Among 8 crystals that contain germanium, which one has a Debye temperature of 598 K? The tolerance is 20 K. Candidates are calculated one after another with SevenNet-l3i5+D3(BJ) in SevenNet 0.13.0. The table below gives the volume per atom of each candidate, taken from earlier calculations.

```json
[
  {"candidate": "Hf2NiPtGe2", "structure": "P-4m2", "volume per atom (Å³)": 17.76},
  {"candidate": "Li2CdGeSe4", "structure": "I-42m", "volume per atom (Å³)": 23.94},
  {"candidate": "Zn2GePbP4", "structure": "I-4", "volume per atom (Å³)": 21.79},
  {"candidate": "Na2GeO2", "structure": "P2_12_12_1", "volume per atom (Å³)": 14.58},
  {"candidate": "SiGeSn2O8", "structure": "I-4m2", "volume per atom (Å³)": 11.26},
  {"candidate": "Mg2SiGeN4", "structure": "Pc", "volume per atom (Å³)": 11.20},
  {"candidate": "CdAg2GeSe4", "structure": "I-42m", "volume per atom (Å³)": 26.20},
  {"candidate": "Ti2GeO6", "structure": "C2", "volume per atom (Å³)": 16.47}
]
```

Within crystals that contain germanium, the volumes per atom and Debye temperatures from earlier results mostly move in opposite directions. A larger volume per atom thus points to a lower Debye temperature. This guides which candidate is tried next.

The search begins with Zn2GePbP4, which gives a Debye temperature of 256 K.

This is too low. A crystal with a smaller volume per atom is next: SiGeSn2O8, with 11.26 Å³. It gives 567 K.

The target is higher than this result. A candidate with a smaller volume per atom is therefore chosen. Mg2SiGeN4, at 11.20 Å³, gives 723 K.

The search does not find the wanted crystal. Its volume per atom is expected between 11.20 Å³ and 11.26 Å³, according to the results and the guiding rule. No untried candidate has a volume per atom in that interval. The best result so far belongs to SiGeSn2O8, with 567 K. This conclusion rests on three runs in total.